Biaxial strain in the (10-10) plane and the minimum direct gap of MgScGaO4 (R3m)

For MgScGaO4 (R3m), which biaxial strain in the (10-10) plane gives a minimum direct gap of 2.992 eV within 0.030 eV? Calculations with PBE in VASP decide. Restriction: the setting is limited to 0, +1.5, +3 and +4.5 %.

The first run is at 0 % and gives 3.131 eV. Since the first run already sat at an end of the range and came out too high, every remaining candidate lies on one side of it. Next: +3 %. Result: 2.824 eV. The last two runs, joined by a straight line, put the target near +1.4 %. Run at +1.5 %, the closest available: 2.997 eV. This is within the tolerance, and the search ends.